### Choosing the shear strain between [110] and [001] for Rh (fcc) to reach a set Fermi velocity

The question here is at which shear strain between [110] and [001] the Fermi velocity of Rh (fcc) reaches 6.369 ×10⁵ m/s, within 0.010 ×10⁵ m/s. We answer it with LDA calculations in VASP. We were able to run the calculations at 0, +2.25, +4.5 and +6.75 %, and at no other settings.

A first calculation at 0 % gives a value of 6.422 ×10⁵ m/s. With the first run at the extreme setting and its value too high, there is no room to move outward. The search proceeds with +4.5 % and obtains 6.279 ×10⁵ m/s. From a straight line through the latest two values, the target falls at roughly +1.7 %. Running the nearest setting, +2.25 %, gives 6.372 ×10⁵ m/s. This lies within the tolerance, which completes the search.